Goal: the share of W replaced by Mo at which the density of WO3 (P2_1/c) reaches 7.1 g/cm³, within 0.1 g/cm³. Calculations with PBEsol in Quantum ESPRESSO 7.5 answer this. At present, runs can be done only at 0, 50, 75 and 100 %.

The first result, at 75 %, is 5.2 g/cm³. The value is too low, but a single run cannot tell which way to move. At 100 % we get 4.5 g/cm³. The last two runs, joined by a straight line, point to about 7 %. The nearest setting available is 0 %, which gives 7.1 g/cm³. The run at 0 % gives 7.1 g/cm³, which meets the target. The search ends after three runs.